Goal: the pressure at which Cd5Se2S3 (R3m) has a band gap of 0.647 eV, within 0.009 eV. Calculations with PBEsol in Quantum ESPRESSO. The settings are limited to 0, 2, 4 and 8 GPa.

First run at 0 GPa: 0.587 eV. Too low at the first run, which used the outermost setting. The next run therefore uses 4 GPa and gives 0.689 eV. A straight line through the last two results points to about 2.4 GPa. 2 GPa is the nearest setting and gives 0.642 eV. That meets the target of 0.647 eV within tolerance after three runs. Search complete.